## Target in-plane Young's modulus: a search through single layers

Which of 8 single layers reaches an in-plane Young's modulus of 95.55 N/m? A deviation of up to 1.00 N/m is accepted. The candidates are calculated one after the other, using Stillinger-Weber in LAMMPS 22 Jul 2025.

The mean nearest-neighbour distance of each candidate is known from earlier calculations. The values are listed below.

| candidate | mean nearest-neighbour distance (Å) |
|---|---|
| W2MoSe6 | 2.52 |
| Mo2TeSe3 | 2.56 |
| Mo2Se3S | 2.46 |
| W2TeSe3 | 2.54 |
| W2MoS6 | 2.38 |
| W2MoTe6 | 2.73 |
| W2MoTe3S3 | 2.53 |
| Mo4Te4SeS3 | 2.54 |

Guide for the search: earlier results for single layers. In these, the in-plane Young's modulus is mostly lower where the mean nearest-neighbour distance is larger.

The first calculation is for W2MoSe6. The result is 117.82 N/m.

Too high. The next pick is W2MoTe6, whose mean nearest-neighbour distance is larger, at 2.73 Å. It gives 82.66 N/m.

Since the value is too low, Mo2TeSe3 follows. Its mean nearest-neighbour distance of 2.56 Å is smaller. The calculation gives 95.59 N/m.

Its value meets the target of 95.55 N/m within the tolerance. The search stops with this crystal.